Which strain along [111] under uniaxial stress brings the magnetocrystalline anisotropy energy of Fe (bcc) to -0.0080 meV/atom, within 0.0006 meV/atom? PBEsol calculations in VASP give the answer. We can run at -2.4, -1.6, -0.8 and 0 % only.

The first run, at 0 %, gives 0.0000 meV/atom. Because the first run already sits at the end of the available range and its result is too high, the search continues on the one remaining side with -0.8 %, which yields -0.0032 meV/atom. The step helped but was too small, so -1.6 % is tried next and gives -0.0067 meV/atom. Still short of the target, the search goes further to -2.4 %: -0.0096 meV/atom. Between the neighbouring settings -2.4 % and -1.6 % the result crosses the target -0.0080 meV/atom, yet both miss the tolerance. -1.6 % is the closest, at -0.0067 meV/atom, and a straight line between the two results meets the target at roughly -1.96 %.